# Thickness of a film with (100) faces required for a target density of states near the Fermi level of WO2 (rutile)

The thickness of a film with (100) faces is sought at which WO2 (rutile) has a density of states near the Fermi level of 0.37 states/eV per atom within 0.01 states/eV per atom. Each run is a PBE calculation in GPAW. Calculations are available only at 7.5, 10, 12.5 and 15 Å.

A first run at 15 Å yields 0.25 states/eV per atom. With the first run at an extreme setting giving too low a value, the search can continue on one side only. It continues with 10 Å, which gives 0.33 states/eV per atom.

The last step went the right way but not far enough, so the next run is at 7.5 Å, further on. It gives 0.37 states/eV per atom. The target 0.37 states/eV per atom is met within the tolerance, which ends the search after three runs.

All runs described above, in order of execution:

```
thickness (Å)  DOS within 0.2 eV of the Fermi level (states/eV per atom)
15                                                                  0.25
10                                                                  0.33
7.5                                                                 0.37
```